This section searches 11 crystals of three elements for a volume per atom of 22.28 Å³, within 0.90 Å³. Each candidate is calculated in turn with CHGNet 0.3.0 in the chgnet package.

The table below lists the known mean atomic mass of each candidate.

| candidate | mean atomic mass (u) |
|---|---|
| BaBiO3 (R-3) | 79 |
| Ti2CN (R-3m) | 30 |
| MgCd5S6 (Cm) | 65 |
| Pb2TeSe (P4/mmm) | 155 |
| ScNbO4 (P2/c) | 34 |
| MgCdTe2 (P3m1) | 98 |
| InHgPt (P3m1) | 170 |
| LaMnSi (P4/nmm) | 74 |
| Ga2AsP (R3m) | 61 |
| ScAlN2 (P4/nmm) | 25 |
| FeNi2O3 (P-3m1) | 37 |

The choice of candidates is guided by earlier results. For crystals of three elements, those with a higher mean atomic mass mostly have a larger volume per atom.

The first run is for Ti2CN. It gives 9.89 Å³.

This result is too low. A crystal with a higher mean atomic mass is therefore next. This is MgCdTe2, with a mean atomic mass of 98 u. It gives 35.25 Å³.

The value is above the target. The next candidate should have a lower mean atomic mass. ScNbO4 has 34 u, and it gives 12.08 Å³.

A straight line through the last two results puts the target at a mean atomic mass of about 62 u. Among the remaining candidates, Ga2AsP comes nearest, at 61 u. It gives 22.05 Å³.

The target of 22.28 Å³ is reached within the tolerance. This crystal is the answer, found after four runs.